Tuning the density of Li3NbS4 (P-43m) through the share of S replaced by Te

This search aims to find the share of S replaced by Te at which Li3NbS4 (P-43m) attains a density of 3.36 g/cm³, to within 0.10 g/cm³, using PBEsol calculations in GPAW 26.7.0. Runs were possible at 0, 25, 50, 75 and 100 % and at no other settings, which limits the question to these points.

A first calculation at 25 % gives 2.43 g/cm³.

Since the value is too low and one point gives no direction, we try 75 % next, which yields 3.40 g/cm³.

That is close enough to the target of 3.36 g/cm³, and the search is complete after two runs.

Interpolated between the calculated settings, the point giving exactly 3.36 g/cm³ lies at about 72.9 %.